Crystals of three elements: search by minimum direct gap

The goal is a minimum direct gap of 5.745 eV, within 0.200 eV, among 12 crystals of three elements. We calculate candidates one by one with HSE06@PBE in GPAW 26.7.0. We relax the crystal structures with r2SCAN before these calculations. For each candidate we already know the mean atomic mass, as listed below.

```
candidate         structure  mean atomic mass (u)
Cd5HgS6                P3m1                  79.6
SrHfO2                  R3m                  74.5
YB3O6                  Ibam                  21.7
KMgF3      cubic perovskite                  24.1
Al6AsN5                  Cm                  25.6
MgGeO3                 Pnma                  29.0
Y2Mg3Sb4              P-43m                  82.0
GaTlS2               I4/mcm                  84.6
PbSe2O5              P2_1/c                  55.6
SrHfO3               P4/mbm                  62.8
SrHfO3               I4/mcm                  62.8
GaBO3                  R-3c                  25.7
```

Earlier results for crystals of three elements show that those with a higher mean atomic mass mostly have a smaller minimum direct gap. We use this to guide the choice. We start with KMgF3, which gives 9.857 eV. We need a lower result, so we take SrHfO3 (P4/mbm), with a higher mean atomic mass of 62.8 u. The calculation gives 5.729 eV. So this crystal is the one we look for, found after two runs.